Calculations with PBE in VASP were used to determine the pressure at which the mean nearest-neighbour distance of CsSnI2Cl (P4/mmm) reaches 3.1362 Å, within 0.0080 Å. No settings other than 0, 1, 2 and 4 GPa were considered in the calculations.

First, a run at 0 GPa is performed, giving 3.2299 Å. The next run used 1 GPa, which gave 3.1765 Å. This setting was chosen on the side indicated by physics, since pressure usually brings the atoms closer together and the preceding value was too high. A straight line through the last two runs reaches the target at about 1.8 GPa. The nearest available setting is 2 GPa, which gives 3.1336 Å. The target is met: 2 GPa gives 3.1336 Å, after three runs in total.